Searching crystals of space group P-6 for a target volume per atom

The task is to find, among 11 crystals of space group P-6, one with a volume per atom of 14.30 Å³, to within 0.40 Å³. Each candidate is calculated separately with PBE in VASP.

The mean atomic mass of each candidate is already known and is listed in the table below.

| candidate | mean atomic mass (u) |
|---|---|
| Dy2Ni12As7 | 74.0 |
| V2Ni12P7 | 48.7 |
| Nd2Mn6Fe6P7 | 55.7 |
| ZnW6SiTe6 | 140.2 |
| CdW6PbSe6 | 135.5 |
| Pt6SiGeSn | 154.4 |
| Tb2Mn12Si7 | 55.9 |
| Pd6SiGeSn | 95.3 |
| Ni6SiGeSn | 63.5 |
| PrNdNi12As7 | 72.1 |
| Pr2Fe12Si7 | 54.7 |

To choose among the candidates, we use what earlier results for crystals of space group P-6 show: a higher mean atomic mass mostly comes with a larger volume per atom.

First calculated is Pd6SiGeSn, and the result is 15.90 Å³.

Since the result lies above the target, we turn to a crystal with a lower mean atomic mass. This is PrNdNi12As7, at 72.1 u, and it gives 14.20 Å³.

This crystal meets the target of 14.30 Å³, and the search stops after two runs.